**Selection among crystals that contain lithium by band gap**

One of 13 crystals that contain lithium is to be identified whose band gap comes to 1.3 eV, within 0.2 eV. The candidates are calculated in turn with MS2 in GPAW. Before these calculations, the structures were relaxed with PBE.

The candidates are listed below with their mean atomic mass, which is known beforehand.

| candidate | structure | mean atomic mass (u) |
|---|---|---|
| KLiHI | P4mm | 43.5 |
| Li2TaNbS6 | R3 | 48.0 |
| Li2CN2 | I4/mmm | 10.8 |
| LiAlTe2 | I-42d | 72.3 |
| SrLi2Nb2O7 | I4/mmm | 33.3 |
| Li6Br3N | Fm-3m | 29.5 |
| LiIn2Rh | Heusler | 84.9 |
| LiAu2SbI6 | P4/m | 128.4 |
| LiAg2SbI6 | P4/m | 110.6 |
| NaLi4Ag3S4 | P-43m | 41.9 |
| KLiTe2H2 | Pm | 50.5 |
| LiInO | P4/mmm | 45.9 |
| NaLiS2 | P6_3/mmc | 23.5 |

For crystals that contain lithium, previous calculations indicate that the band gap is mostly smaller where the mean atomic mass is higher. The candidates are selected on this basis.

Starting with LiInO, one obtains 0.0 eV.

Too low a result calls for a lower mean atomic mass. The candidate Li2CN2, at 10.8 u, gives 3.8 eV.

A straight line through the last two results places the target at a mean atomic mass of about 33.9 u. Of the remaining candidates, SrLi2Nb2O7 comes nearest (33.3 u), and it gives 1.9 eV.

A linear estimate from the last two results puts the target near a mean atomic mass of 40.4 u. The closest remaining candidate is NaLi4Ag3S4, with 41.9 u, which yields 1.3 eV.

The crystal sought has thereby been found, after four runs in total.